## Ba2SnPbO6 (P4/mmm): the strain along [110] under uniaxial stress at which a target uniaxial stress is reached

The uniaxial stress of Ba2SnPbO6 (P4/mmm) is to be brought to 1.944 GPa, within 0.200 GPa, by choice of the strain along [110] under uniaxial stress. Runs at several settings are calculated with PET-OMAD-S in UPET. Runs can be performed at the following settings only: -1, -0.5, +0.5 and +1 %.

The first run is made at -0.5 %, and -1.103 GPa is obtained. It is known that more stretching needs more tensile stress. With the current value too low, the search was therefore moved to +0.5 %, which gave 1.063 GPa. About +0.91 % is obtained as a linear estimate from the last two runs. +1 % is the nearest setting available, and 2.069 GPa is found there. The target of 1.944 GPa is reached within the tolerance. No further settings were tried.